At what biaxial strain in the (001) plane does the volume per atom of CaTiB4C4 (P4/m) reach 8.966 Å³, within 0.030 Å³? Calculations with PBEsol in GPAW are used to answer this. Calculations are available at the following settings only: -3, -2, -1 and 0 %.

At 0 %, the starting point, the result is 9.065 Å³. The search has so far produced a value that is too high. Because stretching a crystal usually gives it more volume, it proceeds to −1 %, where the result is 8.897 Å³. Settings −1 % and 0 %, which are neighbours, give results either side of 8.966 Å³, and neither lies within the tolerance, so no setting is found. The closest result is that of −1 %, namely 8.897 Å³. A straight-line estimate puts the target at about −0.6 %.